The task is to find, among 14 crystals of space group P-43m, one whose density equals 4.9 g/cm³ within 0.1 g/cm³. Each candidate is calculated in turn with the unnamed plane-wave code at the PBE level. The mean atomic mass of each candidate is already known and is listed below.

```
candidate  mean atomic mass (u)
Si5N3                        23
CrAl3N4                      24
Cd3Te5                      122
HfTe4                       138
CdCu3O4                      46
HfSi7                        47
Zn3BeSe4                     65
Hg4S3O                      114
Ga4Sb3As                     90
Ga3BAs4                      65
SnSe4                        87
AlGa3Sb4                     90
ScSi3C4                      22
Si7B                         26
```

Among crystals of space group P-43m, those with a higher mean atomic mass have mostly been found to have a higher density as well. The choice is guided accordingly. Starting with Ga4Sb3As, the result is 5.3 g/cm³. Since the result is too high, a lower mean atomic mass is required. The candidate SnSe4 (87 u) gives 5.4 g/cm³. The result for SnSe4 moved away from the target, contrary to the rule of thumb, so the mean atomic mass is evidently not the only factor. The search is continued. Since the result is too high, a lower mean atomic mass is required. The candidate Zn3BeSe4 (65 u) gives 4.9 g/cm³. The search is ended here, since this crystal is the one sought. It was found after three runs.